**Search for a target mean nearest-neighbour distance among crystals that contain cobalt**

This section searches 12 crystals that contain cobalt for a crystal with a mean nearest-neighbour distance of 2.4951 Å, allowing a deviation of 0.0040 Å. Calculations with MEAM in LAMMPS are carried out for one candidate after another. For all candidates, the mean atomic mass is available in advance, as shown below.

```
candidate,mean atomic mass (u)
FeCo (CsCl type),57
CoPt7 (Fm-3m),178
MnFeCo3Ni3 (R-3m),58
V3Co (Pm-3n),53
MnFe2Co3 (Cmmm),57
Fe2CoNi3 (C2),58
Al2CoNi (P2_1),43
MnCo2Ni (Pmm2),58
CoNi3 (Cu3Au type),59
Fe2CoNi (I-4m2),57
Fe2CoNi (P2/m),57
CoNi3 (Cmmm),59
```

In earlier results for crystals that contain cobalt, those with a higher mean atomic mass mostly had a larger mean nearest-neighbour distance. The search relies on this trend when choosing candidates.

1. Starting with MnFe2Co3, the search obtains a mean nearest-neighbour distance of 2.4467 Å.
2. Because the last result is too low, the search moves to a crystal with a higher mean atomic mass, namely CoNi3 (Cu3Au type) (59 u). The result is 2.4954 Å.

That result is within the tolerance, so this is the crystal that was sought.